Of 12 crystals of space group R3m, which reaches a longitudinal speed of sound of 5.822 km/s, within 0.100 km/s? Calculations with PET-MAD-S 1.6 in UPET answer this, one candidate at a time.

The candidates and their known mean atomic mass are as follows.

```
candidate	mean atomic mass (u)
Ga2AsP	61.34
Mg5Te3Se2	66.23
Hg5Se2S3	125.71
Zr4Te3SeS4	79.58
CoPtSeO	87.25
ZrHf4CN4	87.32
AlGa4As3N2	55.87
LuAuPF	105.48
ZnPbS2	84.17
Al3Ga2As3P2	50.71
MoSiC2	37.01
ZnCd3Te3Se	108.05
```

The choice is guided by earlier results for crystals of space group R3m: a higher mean atomic mass usually comes with a lower longitudinal speed of sound. For LuAuPF, the first candidate, the longitudinal speed of sound is 4.471 km/s. The value falls short of the target, so the next candidate has a lower mean atomic mass. Zr4Te3SeS4, at 79.58 u, gives 3.770 km/s. The rule of thumb fails for Zr4Te3SeS4, whose result lies further from the target. The mean atomic mass is not the only factor. Since the result is below the target, I picked MoSiC2, with a lower mean atomic mass of 37.01 u. Its result is 8.190 km/s. Drawing a straight line through the two most recent results points to a mean atomic mass of roughly 59.82 u. Among the candidates left, Ga2AsP lies closest, at 61.34 u, and its calculation returned 5.220 km/s. Following a linear estimate, the target should lie at a mean atomic mass of about 56.41 u. No remaining crystal is closer to this than AlGa4As3N2, at 55.87 u. Its result is 5.529 km/s. The last two results, joined by a straight line, suggest a mean atomic mass of about 50.68 u. The nearest candidate still available is Al3Ga2As3P2 at 50.71 u. It gives 5.775 km/s. This is within the tolerance, and the search stops at this crystal after six runs.